# Worked example: which biaxial strain in the (001) plane yields the wanted strain normal to the plane for NbSiAs (P4/nmm)

Problem: at which biaxial strain in the (001) plane does the strain normal to the plane of NbSiAs (P4/nmm) reach 1.10 %, within 0.10 %? We answer this with calculations using PBEsol in VASP. Only the settings -2, -1, +1 and +2 % are available for the calculations.

At +2 %, the calculation gives -1.06 %. Physics helps here: a crystal that is stretched in a plane usually gets thinner across it. The current value is too low. So we move to -1 %. Its result is 0.52 %.

From the last two points, a straight line predicts the target at roughly -2.1 %. We choose -2 %, which is closest. The result is 1.07 %. The result agrees with the target 1.10 % within the tolerance. We stop after three runs.